**Searching among crystals that contain tellurium for a given minimum direct gap**

Which of 13 crystals that contain tellurium has a minimum direct gap of 0.646 eV, within 0.080 eV? To find out, the minimum direct gap is calculated with vdW-DF-cx in VASP 6.6.1 for one candidate at a time. The crystal structures had been relaxed beforehand with r2SCAN.

As a guide, the known mean atomic mass of each candidate is collected in the table that follows.

| candidate | mean atomic mass (u) |
|---|---|
| Mg4HgTe5 (I-4) | 93.58 |
| Be4HgTe5 (I-4) | 87.46 |
| MgSnPb2Te4 (P2/m) | 133.48 |
| Cd4TeSe3 (Cm) | 101.77 |
| Ca2AlAgTe4 (I-42m) | 90.68 |
| In4TeSe2S (Cm) | 97.11 |
| Zn2TeSe (I-42d) | 84.33 |
| Cd6TeS5 (C2) | 80.20 |
| Cd4HgTe5 (I-4) | 128.82 |
| Cd2TeSe (I-42d) | 107.85 |
| Mg2TeSe (I-42d) | 63.80 |
| Zn2AlAgTe4 (I-42m) | 97.00 |
| Zn4HgTe5 (I-4) | 110.01 |

Earlier results for crystals that contain tellurium show that those with a higher mean atomic mass mostly have a smaller minimum direct gap. This trend guides the choice of candidates.

A first calculation, for Ca2AlAgTe4, yields a minimum direct gap of 1.764 eV.

The result lies above the target. The next candidate therefore has a higher mean atomic mass, namely Cd4HgTe5 at 128.82 u, and gives 0.266 eV.

With the last value too low, Zn4HgTe5 is taken next, as its mean atomic mass (110.01 u) is lower. The calculation yields 0.695 eV.

With this result inside the tolerance, the search among the crystals stops here.